### Locating the strain along [001] under uniaxial stress at which Tl2CdGeTe4 (I-42m) attains a given mean nearest-neighbour distance

The strain along [001] under uniaxial stress at which the mean nearest-neighbour distance of Tl2CdGeTe4 (I-42m) attains 2.8600 Å, within 0.0004 Å, was located by means of PBEsol calculations in GPAW. Runs are available at -2, -1, 0, +1 and +2 % and at no other settings.

We began at 0 %, which yielded 2.8585 Å. The current result was too low, and given that stretching a crystal usually moves its atoms apart, the appropriate next setting was +1 %. This run returned 2.8592 Å. From a linear estimate through the last two runs, the target should be reached at roughly +2.1 %. At +2 %, the closest accessible setting, the value was 2.8601 Å. With this value inside the tolerance, the search was concluded.